### Targeting a given surface energy within films with (11-20) faces that contain silver

Which of 12 films with (11-20) faces that contain silver reaches a surface energy of 1.12 J/m², to within 0.02 J/m²? Candidates are calculated in turn with EAM in LAMMPS.

The table below lists the mean nearest-neighbour distance of every candidate, taken from earlier calculations.

```
candidate        crystal structure   film  mean nearest-neighbour distance (Å)
CoAg(11-20)                WC type  4.0 Å                                 2.54
Cu2Ag(11-20)                 P-3m1  4.0 Å                                 2.53
Cu4Ag3Pt(11-20)                R3m  6.8 Å                                 2.58
NiAg(11-20)                WC type  5.4 Å                                 2.52
AlAg(11-20)                   R-3m  5.8 Å                                 2.76
AlCoAg(11-20)                 P3m1  5.6 Å                                 2.54
Cu3AgPt(11-20)                 R3m  5.5 Å                                 2.53
Al3CuAg(11-20)                P3m1  4.3 Å                                 2.61
Al2NiAg(11-20)                 R3m  7.1 Å                                 2.62
AlCuAg2(11-20)                P3m1  8.5 Å                                 2.66
Ag(11-20)                      hcp  7.2 Å                                 2.82
Ag3Au(11-20)                  R-3m  5.8 Å                                 2.76
```

Earlier results for films with (11-20) faces that contain silver show that those with a larger mean nearest-neighbour distance mostly have a lower surface energy, and this guides the choice of candidates.

1. First, Al2NiAg(11-20) is calculated, giving a surface energy of 1.18 J/m².
2. Since the result exceeds the target, the next choice is AlCuAg2(11-20), whose mean nearest-neighbour distance of 2.66 Å is larger. It yields 1.20 J/m².
3. AlCuAg2(11-20) does not follow the rule of thumb, since its result lies further from the target. Factors besides the mean nearest-neighbour distance play a part, and the search continues. The next candidate, AlAg(11-20), has a larger mean nearest-neighbour distance of 2.76 Å, chosen because the last result was too high. Its result is 1.12 J/m².

The search therefore ends here, with this crystal as the one sought.